## Finding a target electron affinity among films with (11-20) faces

The question was which of 8 films with (11-20) faces had an electron affinity of 4.464 eV, within 0.050 eV. We calculated the electron affinity one candidate at a time, with HISS in the unnamed code. The geometries came from an earlier relaxation with r2SCAN.

The band gap of every candidate was already known from earlier calculations. Here they are.

```
candidate	crystal structure	film	band gap (eV)
ZnMoN2(11-20)	P6_3/mmc	5.8 Å	1.1
CuSiAsS(11-20)	R3m	7.5 Å	1.5
PbTe(11-20)	NiAs type	13.5 Å	1.0
Al3GaP2N2(11-20)	P3m1	8.7 Å	2.3
Ga4BSb2As3(11-20)	R3m	6.0 Å	0.7
Ca2SF2(11-20)	P-3m1	9.7 Å	4.3
Al3InBAs5(11-20)	R3m	5.9 Å	0.8
MnNiF6(11-20)	R-3	12.4 Å	0.8
```

Earlier results for films with (11-20) faces showed a pattern. Those with a larger band gap mostly had a smaller electron affinity. This guided the choice. PbTe(11-20) was calculated first. The electron affinity was 3.812 eV. That was too low. So a crystal with a smaller band gap came next: Ga4BSb2As3(11-20), with 0.7 eV. It gave 4.713 eV. Too high. The next candidate needed a larger band gap. Al3InBAs5(11-20) had 0.8 eV and gave 4.436 eV. That result lay within the tolerance. This was the crystal looked for, found after three runs.